## A crystal with a chosen mean nearest-neighbour distance among crystals of space group P3m1 that contain nitrogen

This entry searches 10 crystals of space group P3m1 that contain nitrogen for a mean nearest-neighbour distance of 1.84 Å within 0.02 Å, calculating one candidate at a time by MACE-MPA-0 in MACE. I list the candidates with their mean atomic mass, which is known in advance.

| candidate | mean atomic mass (u) |
|---|---|
| AlGaAsN | 46.4 |
| Ga3PN2 | 44.7 |
| Mg4Si3SnN8 | 25.8 |
| CrFeCN | 33.5 |
| Al2Ga4As5N | 60.1 |
| Hf2WMo3N6 | 76.1 |
| AlGa2SbN2 | 52.7 |
| MgGeN2 | 31.2 |
| MgGeBiN | 80.0 |
| Y3Sc2GaN6 | 42.5 |

Earlier results for crystals of space group P3m1 that contain nitrogen show that those with a higher mean atomic mass mostly have a larger mean nearest-neighbour distance, and I use this to guide the choice. The first candidate is Ga3PN2, and its mean nearest-neighbour distance comes out as 2.03 Å. Since the result lies above the target, I choose a candidate with a lower mean atomic mass. It is Mg4Si3SnN8 (25.8 u), and the result is 1.85 Å. This crystal meets the target of 1.84 Å, so the search ends here.